For Sc2InN3 (Immm), the mean nearest-neighbour distance should reach 2.2118 Å, give or take 0.0030 Å. The setting varied is the biaxial strain in the (001) plane, and each run uses PBEsol in VASP 6.6.1. Runs are available only at the following settings: -2.4, -1.2, 0, +1.2 and +2.4 %.

The search starts at +1.2 %, which gives 2.2364 Å.

Going to 0 % is the natural next step, because the value is too high and stretching a crystal usually moves its atoms apart. The run at 0 % gives 2.2253 Å.

Drawing a straight line through the last two results puts the target near -1.5 %. The closest setting on offer is -1.2 %, and it gives 2.2113 Å.

That falls within the tolerance, which completes the search in three runs.